Goal: the pressure at which LaTiNO2 (Pmma) has a lattice parameter b of 3.786 Å, within 0.003 Å. Calculations with r2SCAN in VASP. The settings are limited to 0, 5, 10 and 15 GPa.

First run at 0 GPa: 3.854 Å. The value is too high. Since pressure usually shortens the lattice parameters, the next setting is 5 GPa, which gives 3.831 Å. A straight line through the last two runs reaches the target near 14.8 GPa. The nearest available setting is 15 GPa, which gives 3.787 Å. This is within tolerance, and the search ends after three runs.

Each run made so far appears below, in the order it was made.

| pressure (GPa) | b (Å) |
|---|---|
| 0 | 3.854 |
| 5 | 3.831 |
| 15 | 3.787 |